# A search over the pressure for a target change in volume per atom of Si4SnC5 (R3m)

The task is to find the pressure that brings the change in volume per atom of Si4SnC5 (R3m) to -4.32 %, within 0.20 %. Each run is a calculation with PET-MAD-S 1.6 in UPET. Only the settings 3, 6, 9 and 12 GPa can be computed. Values between them are not available.

A first calculation at 6 GPa yields -2.90 %.

The value is too high, but one run gives no direction. A further run at 12 GPa is needed. It yields -5.48 %.

A straight line through the last two runs reaches the target at about 9.3 GPa. The nearest available setting is 9 GPa. It gives -4.23 %.

That value falls within the tolerance, and the search stops here.